### Rb2S (antifluorite): pressure for a specified volume per atom

This search finds the pressure for which Rb2S (antifluorite) reaches a volume per atom of 36.7 Å³, with a tolerance of 0.4 Å³. Runs use PBE in Quantum ESPRESSO 7.5. The available settings are limited to 0, 1.5, 3 and 6 GPa. No other values can be run.

The search begins at 0 GPa, with a result of 39.6 Å³.

The current value is too high, and pressure lowers the volume per atom. The search therefore moves to 3 GPa. The result there is 34.5 Å³.

A straight line through the last two runs reaches the target near 1.7 GPa. The nearest available setting, 1.5 GPa, gives 36.6 Å³.

That meets the target within the tolerance. The search stops here after three runs.